At which biaxial strain in the (0001) plane does the density of Al2SbAs (P3m1) reach 4.135 g/cm³, within 0.009 g/cm³? We answer this with PBEsol calculations in GPAW 26.7.0. Calculations are available only at -3, -2, -1 and 0 %.

At -3 %, the result is 4.200 g/cm³. The result so far is too high. Given that stretching a crystal usually lowers its density, -1 % is run next and yields 4.074 g/cm³. A linear estimate from the last two runs points to about -2.0 %. We run the nearest setting, -2 %, and obtain 4.136 g/cm³. This satisfies the tolerance, and the search is complete after three runs.